The aim is to find, among 9 crystals that contain lead, a crystal whose minimum direct gap is 2.2 eV within 0.1 eV. Each candidate is calculated in turn with PBEsol in VASP. The table lists the formation energy for each candidate, taken from earlier calculations.

```
candidate   structure  formation energy (eV/atom)
CaZrPb2O6        P4mm                       -2.12
Ca2TiPbO6       Fm-3m                       -2.36
Li2ZrPbSe4       Pmm2                       -1.05
Cu2PbO2      I4_1/amd                       -0.64
Zn3PbTe4       P6_3mc                       -0.27
Cs2CdPbBr6      Fm-3m                       -1.39
CaPbC2O6          R-3                       -1.90
ZnPbSb4O12      P-31m                       -1.49
Pb2SO5           C2/m                       -1.48
```

Among crystals that contain lead, a higher formation energy mostly goes with a smaller minimum direct gap, according to earlier results. The choice of candidate follows this.

CaPbC2O6 comes first. Its minimum direct gap is 4.2 eV. That is too high, so a crystal with a higher formation energy comes next: Cu2PbO2, with -0.64 eV/atom. It gives 1.0 eV. A linear estimate puts the target near a formation energy of -1.11 eV/atom, so Li2ZrPbSe4, the nearest remaining at -1.05 eV/atom, comes next. The result is 0.4 eV. Contrary to the rule of thumb, Li2ZrPbSe4 lands further from the target. Formation energy alone does not decide the outcome, and the search continues. Since the value is too low, ZnPbSb4O12 follows, with its lower formation energy of -1.49 eV/atom. The result is 2.2 eV. This crystal meets the target within the tolerance, which ends the search.